# Finding the share of Rh replaced by Ru that gives Rh (fcc) its wanted density

The task: find the share of Rh replaced by Ru that gives Rh (fcc) a density of 12.602 g/cm³, within 0.006 g/cm³. We use PBEsol in VASP 6.6.1. The available runs use 0, 25, 50, 75 and 100 %, and nothing lies in between.

The first run, at 50 %, gives 12.636 g/cm³. The result lies above the target, and one run leaves the direction open. We therefore calculate at 25 % and find 12.651 g/cm³. The last step goes the wrong way, so the next run lies on the other side, at 75 %. It gives 12.600 g/cm³. This meets the target of 12.602 g/cm³ within the tolerance, after three runs in total. Between the runs, the value would equal 12.602 g/cm³ exactly at about 73.6 %.